This search targets a shortest interatomic distance of 2.211 Å, within 0.010 Å, for TiN (rock salt), varying the isotropic strain. All runs use PBE in the unnamed plane-wave code. Calculations are available only at the following settings: -5.31, -4.85, -4.26, -1.15, -1.09, 0 and +4.15 %.

The first run, at 0 %, gives 2.124 Å. It is known that stretching the lattice lengthens the bonds. As the value was too low, the search moved to +4.15 %, and the result was 2.212 Å. This meets the target within the tolerance. In total, two runs were needed. By interpolation between the runs, the value 2.211 Å corresponds to about +4.1028 %.